## Screening of sheets that contain gallium for a set band gap

Which of 17 sheets that contain gallium has a band gap of 1.79 eV, within 0.06 eV? The band gap is calculated with PBE+D3(BJ) in GPAW 26.7.0, one candidate at a time. Values of the mean nearest-neighbour distance from earlier calculations are collected below for all candidates.

| candidate | form | mean nearest-neighbour distance (Å) |
|---|---|---|
| Ga5InSe4S2 | 2 layers | 2.432 |
| Ga3SeS2 | 2 layers | 2.381 |
| GaIn2Se4 | single layer | 2.580 |
| Ga5InTe5Se | single layer | 2.579 |
| GaSBr | single layer | 2.470 |
| GaInSeS | turned 180°, S over Se | 2.508 |
| GaTe | parallel, Te over a hollow | 2.564 |
| Ga3InSe2S2 | 2 layers | 2.421 |
| GaInTe2 | turned 180°, Te over Te | 2.690 |
| Ga4In2Se3S3 | 2 layers | 2.432 |
| GaIn5Se5S | 2 layers | 2.580 |
| AlGaCl6 | single layer | 2.343 |
| GaInTeSe | parallel, Se over Ga | 2.643 |
| GaSbSe2S | single layer | 2.625 |
| Ga2TeSe | parallel, Se over a hollow | 2.518 |
| GaTeCl | 2 layers | 2.367 |
| Ga2In2Se3S | single layer | 2.482 |

In earlier results for sheets that contain gallium, crystals with a larger mean nearest-neighbour distance mostly show a smaller band gap, and the candidates are chosen accordingly. First, GaInTe2 is calculated, giving 1.13 eV. Since the result is too low, GaSbSe2S is chosen for its smaller mean nearest-neighbour distance (2.625 Å). It gives 0.66 eV. The result for GaSbSe2S moved away from the target, against the rule of thumb, so mean nearest-neighbour distance is not all that counts. The search goes on. Since the result is too low, Ga2In2Se3S is chosen for its smaller mean nearest-neighbour distance (2.482 Å). It gives 1.76 eV. Here the result falls within the tolerance, identifying this crystal as the one looked for.